The task is to find the share of Ga replaced by Al at which the longitudinal speed of sound of Ga2TeS2 (I4_1md) reaches 3.77 km/s, within 0.02 km/s. PBEsol calculations in the unnamed code provide the answer. We can run calculations only at 25, 50, 75 and 100 %.

The first run, at 25 %, gives 3.63 km/s. The first run takes the outermost setting and undershoots the target. With settings available on one side only, 75 % comes next and produces 3.91 km/s. From the last two runs, a linear estimate gives about 50 %. The closest setting is 50 %, and it gives 3.76 km/s. That result meets the tolerance, and the search ends after three runs.